The task is to find, among 8 crystals of space group I-4, one with a band gap of 1.644 eV ± 0.060 eV. Candidates are calculated one after another with PBE+D3 in SIESTA.

Earlier calculations give the formation energy for every candidate, as the following table shows.

<table>
<tr><th>candidate</th><th>formation energy (eV/atom)</th></tr>
<tr><td>Ga5AsP4</td><td>-0.425</td></tr>
<tr><td>AlGa4N5</td><td>-0.880</td></tr>
<tr><td>Cu2HgSiSe4</td><td>-0.240</td></tr>
<tr><td>AlGa4As5</td><td>-0.398</td></tr>
<tr><td>AlGa4Sb5</td><td>-0.175</td></tr>
<tr><td>AlGaAg2Te4</td><td>-0.262</td></tr>
<tr><td>AlGa4P5</td><td>-0.483</td></tr>
<tr><td>Mg2SiSnP4</td><td>-0.410</td></tr>
</table>

Among crystals of space group I-4, a higher formation energy has mostly gone together with a smaller band gap in earlier results. The search uses this as a guide.

The first run is for AlGa4As5 and gives 0.661 eV. The result lies below the target, which points to a lower formation energy. The next candidate is AlGa4N5, with -0.880 eV/atom, and it gives 2.192 eV. Because the last result exceeds the target, AlGa4P5 is taken next for its higher formation energy of -0.483 eV/atom. Its result is 1.682 eV. This value satisfies the tolerance, and the search among the crystals stops with this one.